Selecting a crystal from crystals that contain silver by its mean nearest-neighbour distance

Which of 11 crystals that contain silver has a mean nearest-neighbour distance of 1.80 Å, within 0.03 Å? We calculate the mean nearest-neighbour distance one candidate at a time with vdW-DF-cx in SIESTA.

The table below gives the known mean atomic mass of each candidate.

| candidate | mean atomic mass (u) |
|---|---|
| InAg9AuSn (Pm) | 116.78 |
| Ni2AgSn (Heusler) | 85.99 |
| V3Ag2TeS6 (P-62m) | 57.38 |
| InCuAgRh (Pmmm) | 97.29 |
| Co2Ag (CdI2 type) | 75.25 |
| GaAgO2 (R-3m) | 52.40 |
| Ag5Sn (R32) | 109.68 |
| Cu2AgSn (P3m1) | 88.42 |
| CoAgPdSn (Pm) | 97.98 |
| AgSiF6 (P-1) | 31.24 |
| Ag3W (Fm-3m) | 126.86 |

For crystals that contain silver, earlier results indicate that the mean nearest-neighbour distance is mostly larger where the mean atomic mass is higher, and the search made use of this.

The first candidate is GaAgO2, whose mean nearest-neighbour distance comes out as 2.04 Å. To bring the result down, we choose a crystal with a lower mean atomic mass, AgSiF6 at 31.24 u, which gives 1.78 Å. Since this result lies within the tolerance, the crystal is the one sought, and no further candidates were needed.